## Locating the biaxial strain in the (001) plane at which TiSnPb2O6 (Pmm2) attains a given band gap

Using PBE in GPAW, we determined the biaxial strain in the (001) plane required for the band gap of TiSnPb2O6 (Pmm2) to equal 1.872 eV within 0.010 eV. Runs are available at -1.6, -0.8, 0, +0.8 and +1.6 % and at no other settings.

At 0 %, the initial run gave a value of 1.897 eV.

The result lies above the target. To establish the trend, a second point was calculated at −1.6 %, giving 1.997 eV.

This moved away from the target. We therefore turned to the opposite side and calculated at +0.8 %, obtaining 1.829 eV.

No setting met the tolerance. The target of 1.872 eV lies between the results for 0 % and +0.8 %, which are neighbouring settings, but neither result is close enough. The nearer of the two is 0 %, with 1.897 eV, and linear interpolation between them places the target at about +0.29 %.